### A target minimum direct gap among crystals that contain sulfur

Among 12 crystals that contain sulfur, we seek one with a minimum direct gap of 1.361 eV, allowing a deviation of 0.090 eV. Each candidate is calculated separately with HSE06, using VASP 6.6.1. The geometries come from an earlier relaxation with r2SCAN and were kept as they were for the present calculations. Each candidate's mean atomic mass was already known, and these values are collected below.

| candidate | mean atomic mass (u) |
|---|---|
| MgNb2S4 (Pnnm) | 48.3 |
| BaZrS3 (cubic perovskite) | 64.9 |
| Pb8SeS7 (P2/m) | 122.6 |
| PtSnS4 (P2/m) | 73.7 |
| Pb4Te2SeS (C2/m) | 149.4 |
| Zn3CdS4 (P-43m) | 54.6 |
| ZnS (P6_3mc) | 48.7 |
| Ge6Te2Se3S (C2/m) | 80.0 |
| BaPdS3 (P6_3/mmc) | 68.0 |
| Y2GaInS6 (P-6m2) | 55.5 |
| SnS2 (Fd-3m) | 60.9 |
| BeCdSeS (Pmm2) | 58.1 |

For crystals that contain sulfur, earlier results show that the mean atomic mass and the minimum direct gap mostly move in opposite directions, with a higher mean atomic mass usually meaning a smaller minimum direct gap. This pattern guided which candidates were tried.

The search begins with Zn3CdS4, and the calculation gives 2.959 eV.

The result is too high. A crystal with a higher mean atomic mass is chosen next, namely Pb8SeS7, with 122.6 u, and the calculation gives 0.889 eV.

To bring the value up, the search turns to Ge6Te2Se3S, which has a lower mean atomic mass of 80.0 u. Its result is 0.261 eV.

With Ge6Te2Se3S, the result moved the wrong way despite the rule of thumb, so other factors besides the mean atomic mass play a part. The search is continued. Since the value lies below the target, the search moves to a lower mean atomic mass and takes Y2GaInS6 (55.5 u), which yields 1.320 eV.

That result matches the target of 1.361 eV, so this crystal is the one that was sought.